Selection of a crystal by band gap from crystals that contain oxygen

Which of 13 crystals that contain oxygen has a band gap of 3.71 eV, within 0.20 eV? We calculated the band gap with mBJ in VASP, one candidate at a time. The crystal structures had previously been relaxed with LDA. The known values of the mean atomic mass for the candidates are given in the following table.

| candidate | structure | mean atomic mass (u) |
|---|---|---|
| Si2SnO6 | C222 | 30.10 |
| Na2SeO4 | Fddd | 26.99 |
| Sr2ZrTiO6 | Fm-3m | 41.03 |
| SnO2 | P3_221 | 50.24 |
| TiSiO4 | Cmmm | 23.32 |
| ZrTiO4 | Cmmm | 33.85 |
| ZrTiPb2O6 | I4mm | 64.95 |
| AlAgO2 | R-3m | 41.71 |
| AlGaO3 | R3c | 28.94 |
| CaCdSi2O6 | C2/c | 30.47 |
| TaAlGe2O6 | Fm-3m | 44.92 |
| MgSiO3 | Pbcn | 20.08 |
| Na2H2SeO | Pm | 23.83 |

Among crystals that contain oxygen, a higher mean atomic mass has mostly been found together with a smaller band gap in earlier results, and the selection of candidates was guided accordingly.

The first candidate, ZrTiPb2O6, gives a band gap of 2.91 eV. As the result falls short of the target, we turned to a crystal with a lower mean atomic mass, namely SnO2 (50.24 u), which yields 3.34 eV. Fitting a straight line to the last two points, the target corresponds to a mean atomic mass near 37.58 u. Sr2ZrTiO6, at 41.03 u, is the nearest candidate left and yields 3.58 eV. The result lies within the tolerance, and this crystal is therefore the one sought.